## Screening crystals of space group Imm2 for a target net spin moment per atom

The search covered 14 crystals of space group Imm2, and the aim was a net spin moment per atom of 0.585 μB, within 0.050 μB. The net spin moment per atom was obtained for each candidate in turn with PBEsol in VASP.

Values of the mean nearest-neighbour distance, known for each candidate from earlier work, are given in the table below.

| candidate | mean nearest-neighbour distance (Å) |
|---|---|
| Fe2CoNi | 2.4345 |
| Zn2CrGe2 | 2.4300 |
| HfTi2TaO8 | 1.9841 |
| Zn4CuO5 | 1.9565 |
| ScTa2VO8 | 1.9745 |
| HfTi2VO8 | 1.9384 |
| Ni3Pt | 2.5145 |
| MnCd2Te2Se | 2.6714 |
| Zr2TaRuO8 | 2.0117 |
| CdCu3Sn2O8 | 2.0180 |
| CoAgIr | 2.5505 |
| HfTi2NbO8 | 1.9792 |
| Co3Pd | 2.4815 |
| Co3NiRh | 2.4179 |

Earlier results for crystals of space group Imm2 had shown that those with a larger mean nearest-neighbour distance mostly had a larger net spin moment per atom, and this guided the choice.

The first crystal calculated was Zn2CrGe2. Its net spin moment per atom came out at 0.366 μB.

Since the result was too low, the search moved to CoAgIr, a crystal with a larger mean nearest-neighbour distance of 2.5505 Å. Its value was 0.686 μB.

A straight line through the last two results put the target at a mean nearest-neighbour distance of about 2.5125 Å. Of the candidates left, Ni3Pt came nearest, at 2.5145 Å, and it gave 0.566 μB.

This crystal was therefore the one sought, and the search ended after three runs.